The question is at which biaxial strain in its plane the ionisation energy of CoNiBr4 (single layer) reaches 7.03 eV, within 0.01 eV. Calculations with LDA+U in VASP provide the answer. Before the calculations, the structures were relaxed with PBE. Only the settings 0, +0.75, +1.5 and +2.25 % can be examined, as the runs are restricted to these values.

The first calculation, at 0 %, gives 6.97 eV.

With the first run placed at one end of the range of settings and its result too low, the remaining candidates all lay on one side, and the following run, at +0.75 %, gave 7.03 eV.

This is close enough to the target of 7.03 eV, and the search ended after two runs.